## Screening crystals with the antifluorite structure for a target Fermi velocity

The aim is to find, among 9 crystals with the antifluorite structure, a crystal whose Fermi velocity is 11.85 ×10⁵ m/s to within 0.30 ×10⁵ m/s. Candidates are calculated one after another using LDA in FLEUR. The structures used here are those obtained from an earlier relaxation with PBE. The mean atomic mass of each candidate is already known and is listed below.

| candidate | mean atomic mass (u) |
|---|---|
| Ag2Ru | 105.6 |
| Ga2Pt | 111.5 |
| Hg2Pt | 198.8 |
| In2Pt | 141.6 |
| Al2Au | 83.6 |
| In2Au | 142.2 |
| Fe2Ni | 56.8 |
| Co2Si | 48.7 |
| Pt2Si | 139.4 |

The selection is guided by a trend seen in earlier results for crystals with the antifluorite structure: those with a higher mean atomic mass tend to have a higher Fermi velocity.

For the first candidate, In2Pt, the Fermi velocity comes out as 10.68 ×10⁵ m/s.

The value lies below the target. Moving to a higher mean atomic mass, the next choice is In2Au (mean atomic mass: 142.2 u), with the result 11.66 ×10⁵ m/s.

The search concludes with In2Au, which gives 11.66 ×10⁵ m/s. In all, two runs were made.